## Finding the biaxial strain in the (001) plane that gives KNa2Sb (Heusler) a chosen strain normal to the plane

The question now is at which biaxial strain in the (001) plane the strain normal to the plane of KNa2Sb (Heusler) reaches 1.24 %, to within 0.10 %. I answer it with PET-MAD-S 1.6 calculations in UPET. For this question I work with the settings -1.6, -0.8, +0.8 and +1.6 % only, because those are the ones at which a run can be done.

I begin at +1.6 %, which gives -1.35 %.

I have a value that is too low. Because a crystal that is stretched in a plane usually gets thinner across it, the next setting to try is +0.8 %, and it yields -0.73 %.

From a straight line through the two latest points I estimate about -1.74 %. So I run at -1.6 %, the nearest setting available, and find 1.28 %.

That is within the tolerance, so I stop here.